## Controlling the lattice parameter c of GeSiC2 (R3m) with the pressure

The question here is at which pressure the lattice parameter c of GeSiC2 (R3m) comes to 16.495 Å, to within 0.050 Å. Calculations with PBE+D3(BJ) in CP2K 2026.2 are used to find it. Keep in mind that runs are possible at 0, 1.5, 3 and 4.5 GPa and at no other settings.

At 0 GPa, the first calculation yields 21.521 Å.
The result is too high. Physics helps with the next choice here: pressure usually shortens the lattice parameters. Following this, we move to 3 GPa, which gives 16.394 Å.
The target lies between the results at 0 GPa and 3 GPa, so we try 1.5 GPa, which lies between them. It gives 16.509 Å.
That lies close enough to the target of 16.495 Å, and the search is complete after three runs.